### A crystal with a set mean nearest-neighbour distance, sought among crystals of three elements

We look among 10 crystals of three elements for one with a mean nearest-neighbour distance of 2.652 Å, within 0.030 Å. The candidates are calculated one after the other with PBEsol, using VASP. As a guide, the table below shows the mean atomic mass of each candidate, known beforehand.

| candidate | mean atomic mass (u) |
|---|---|
| CeYO3 (P3m1) | 55 |
| TmInFe2 (Heusler) | 99 |
| In2Ni3Bi2 (C2/m) | 118 |
| AlSi2O6 (C222) | 20 |
| Ba2ZrTe4 (I4/mmm) | 125 |
| MnReS4 (P2/m) | 62 |
| Ta3MoSi2 (Fmm2) | 116 |
| SrPtSb (P-6m2) | 135 |
| Ta3Nb3Al2 (R32) | 109 |
| HfNbNi6 (P-6m2) | 78 |

For crystals of three elements, previous results indicate that the mean nearest-neighbour distance is mostly larger where the mean atomic mass is higher. The search makes use of this when choosing the next crystal.

For the first candidate, SrPtSb, the mean nearest-neighbour distance comes out at 2.878 Å. That is too high, so the next candidate is a crystal with a lower mean atomic mass: Ta3Nb3Al2, whose mean atomic mass is 109 u. It gives 2.647 Å. That matches the target, 2.652 Å, and the search ends here.